Calculations with HSE06@PBE in GPAW 26.7.0 serve to find the strain along [010] under uniaxial stress that brings the band gap of AlGa5P6 (Cm) to 2.16 eV, to within 0.01 eV. Before these calculations, the geometries were relaxed with PBE. Calculations are available only at -3, -2, -1 and 0 %, so the answer must be chosen from these settings.

The first run, at 0 %, gives 2.32 eV. The opening run, at the outermost setting, returned a value that is too high. The remaining candidates all lie on one side of it, so -1 % follows, with a result of 2.25 eV.

A straight line through the last two runs reaches the target near -2.3 %. The nearest available setting, -2 %, gives 2.16 eV. This agrees with the target of 2.16 eV within the tolerance, so the search ends after three runs.